### Setting the mean nearest-neighbour distance of WMo3N4 (Cm) through the choice of biaxial strain in the (010) plane

We want the biaxial strain in the (010) plane at which WMo3N4 (Cm) has a mean nearest-neighbour distance of 2.120 Å, to within 0.001 Å. The runs use PBEsol in the unnamed plane-wave code. The available settings are -2.4, -1.6, -0.8 and 0 %. There are no runs at any other setting.

First run, at 0 %: 2.136 Å. Current value: too high. The physics says that stretching a crystal usually moves its atoms apart, so the next setting is −1.6 %, and it yields 2.127 Å. Draw a straight line through the last two points: it hits the target near −2.84 %. We take −2.4 %, the closest setting, and get 2.120 Å. That meets the target of 2.120 Å within the tolerance, which ends the search.